# Finding the biaxial strain in the (001) plane that gives AlGa2As3 (Imm2) a chosen maximum zone-centre phonon frequency without LO shift

For AlGa2As3 (Imm2) I look for the biaxial strain in the (001) plane at which the maximum zone-centre phonon frequency without LO shift comes to 369 cm⁻¹, within 1 cm⁻¹, using PBEsol calculations in GPAW 26.7.0. For this question I work with the settings -2, -1, 0, +1 and +2 % only, because those are the ones at which a run can be done.

At −1 % I obtain 362 cm⁻¹. That is too low, and a single run does not tell me which way to go, so I try −2 % next. This gives 369 cm⁻¹. The result lies within the tolerance of the target, so I am done after two runs.